This entry records a search for the share of Zr replaced by Nb that brings the Poisson's ratio of ZrB2 (P6/mmm) to 0.207, with a tolerance of 0.003. Each run uses PET-OMAD-S in UPET 0.3.1. Runs can be carried out at 0, 33.3, 66.7 and 100 %, and nowhere in between.

The initial calculation, at 66.7 %, returns 0.192.

Too low, but with only one point the direction is unclear. A second run at 100 % gives 0.207. The result is within the tolerance, and no further runs are needed.